The target was a lattice parameter a of 5.324 Å, within 0.006 Å, for GeSn4C3 (P-43m), to be reached by choosing the share of Sn replaced by Ga. The calculations were done with PBE in Quantum ESPRESSO. The calculations could be set up only at the following settings: 0, 6.25, 12.5 and 25 %.

The first calculation was done at 25 % and gave 5.269 Å.

Because the first run had already used an extreme setting and its value was too low, the search could only move in one direction. The next run used 6.25 %, which gave 5.354 Å.

A linear estimate from the last two runs put the target at about 12.9 %, so the next run was at 12.5 %, the closest setting available. It gave 5.327 Å.

This met the target: at 12.5 % the value was 5.327 Å, after three runs in all.

The runs described above are collected in the table below, in the order in which they were performed.

```
share replaced (%)  a (Å)
25                  5.269
6.25                5.354
12.5                5.327
```